The task is to find, among 13 crystals that contain gallium, a crystal whose band gap is 2.925 eV within 0.070 eV. Each candidate is computed in turn with PBE0@PBE in GPAW. These values were computed on structures relaxed beforehand with PBEsol.

For every candidate, the mean atomic mass is known in advance:

```
candidate,structure,mean atomic mass (u)
AlGa3As3P,R3m,61.5
Ga2S3,R-3c,47.1
GaAlSb2,R3m,85.1
GaAlP2,P3m1,39.7
Al3Ga3As5P,Cm,58.0
Al2Ga5InN8,I-4m2,39.3
Ga4SiO8,C2/m,33.5
AlGaIn2Te6,P1,109.2
Y2GaBN4,P3m1,39.3
YGaP2,P3m1,55.1
Ga2AsN,Cm,57.1
YAl4Ga4InN10,Pm,36.5
AlGa2P3,Imm2,43.2
```

Here we rely on earlier results for crystals that contain gallium, in which a higher mean atomic mass mostly goes together with a smaller band gap.

Starting with YGaP2, the calculation gives a band gap of 2.122 eV.

As the value falls short of the target, the next candidate should have a lower mean atomic mass. This is YAl4Ga4InN10, at 36.5 u, which gives 3.031 eV.

To bring the value down, Al2Ga5InN8 is calculated (mean atomic mass 39.3 u, higher): 3.618 eV.

Contrary to expectation, Al2Ga5InN8 takes us further from the target, a sign that mean atomic mass is not all that counts. We continue searching. To bring the result down, the search picks a crystal with a higher mean atomic mass: Ga2S3 (47.1 u). It gives 2.186 eV.

Drawing a straight line through the last two points suggests a mean atomic mass of roughly 43.1 u. We take AlGa2P3, with 43.2 u, and obtain 2.889 eV.

Since this crystal meets the target, the search is complete after five runs.